Target: an energy above the undeformed crystal of 0.5 meV/atom for ZnAu (CsCl type), with a tolerance of 0.1 meV/atom. The setting to vary is the shear strain ε_xy, and the calculations use PBEsol in the unnamed code. We can only run the calculations at +0.29, +0.57, +0.86, +1.14, +1.43, +1.71 and +2 %.

At +1.71 %, the first result is 3.2 meV/atom. So far the result is too high. We know that the energy rises as the crystal is deformed further, so the next run uses +1.14 %. It gives 1.4 meV/atom.

The last step went the right way but not far enough, so we go further, to +0.86 %. It gives 0.8 meV/atom. Right direction, but still short. Going on to +0.57 % gives 0.4 meV/atom. That result is close enough to the target of 0.5 meV/atom, and we stop after four runs.